Using PBEsol in Quantum ESPRESSO 7.5, we look for the strain along [001] under uniaxial stress at which SiO2 (I-42d) has a volume per atom of 15.18 Å³, give or take 0.01 Å³. Only the settings -2, -1, 0, +1 and +2 % can be used for runs.

A first run at +1 % yields 15.21 Å³. The next run uses 0 %. It was chosen because the value so far is too high and because stretching a crystal usually gives it more volume. The result is 15.16 Å³. At this point the search has run out of settings to try. The results for 0 % and +1 %, which sit next to each other, lie on either side of 15.18 Å³, but both fall outside the tolerance. We report 0 % as the closest, with 15.16 Å³, and note that linear interpolation would place the target near +0.4 %.